The task is set for FePt3 (P4/mmm). At which pressure does its mean nearest-neighbour distance come to 2.708 Å, within 0.001 Å? Calculations with PBEsol in Quantum ESPRESSO are used to answer this. Only the settings 0, 1.5, 3, 4.5 and 6 GPa are available for runs.

First, 0 GPa is tried. It gives 2.718 Å. The present value is too high. The side to search is set by a known relation: pressure usually brings the atoms closer together. Accordingly 3 GPa is used. It yields 2.708 Å. With this, the tolerance is met after two runs. No further runs are made.